The question is which biaxial strain in the (001) plane brings the mean nearest-neighbour distance of ZnTe (zinc blende) to 2.649 Å, within 0.001 Å. Each run uses Stillinger-Weber in LAMMPS. The search is limited to runs at -0.8, 0, +0.8 and +1.6 %.

A first calculation at 0 % yields 2.642 Å. It is known that stretching a crystal usually moves its atoms apart. With the current value too low, the next setting is +1.6 %, giving 2.655 Å. On a straight line through the last two points, the target lies at about +0.86 %. A run at the nearest setting, +0.8 %, gives 2.648 Å. That is close enough to 2.649 Å, within tolerance, so no further run is made.